Locating a prescribed ionisation energy among films with (11-20) faces

Which of 10 films with (11-20) faces has an ionisation energy of 6.054 eV, to within 0.060 eV? To answer this, candidates are calculated one after another with LAK, using VASP. Before the present calculations, PBE had been used to relax the crystal structures. Earlier calculations provide the band gap for every candidate, as set out in the following table.

\begin{tabular}{lrrr}
\hline
candidate & crystal structure & film & band gap (eV) \\
\hline
Pb2SeS(11-20) & R-3m & 4.3 Å & 1.97 \\
AlInP2(11-20) & R3m & 4.1 Å & 2.56 \\
TlBiSe2(11-20) & R-3m & 10.8 Å & 0.40 \\
SrSnSe2(11-20) & R-3m & 8.8 Å & 1.85 \\
Al5SbAs3P(11-20) & R3m & 8.2 Å & 1.38 \\
Al2SbP(11-20) & R3m & 12.4 Å & 1.04 \\
MgZnSe2(11-20) & R3m & 8.3 Å & 2.98 \\
GaInSbAs(11-20) & P3m1 & 8.7 Å & 1.36 \\
SnPbTeSe(11-20) & R3m & 8.9 Å & 1.13 \\
Al2BiAs(11-20) & P3m1 & 10.7 Å & 1.09 \\
\hline
\end{tabular}

For films with (11-20) faces, a larger band gap has mostly been accompanied by a higher ionisation energy in earlier results. This relation is used to direct the search.

The search started from MgZnSe2(11-20), for which the calculated ionisation energy is 6.376 eV. Since the value exceeds the target, the next candidate was chosen with a smaller band gap. This is AlInP2(11-20), at 2.56 eV, and the result was 6.095 eV. This crystal is therefore the one sought, and the search is concluded after two runs.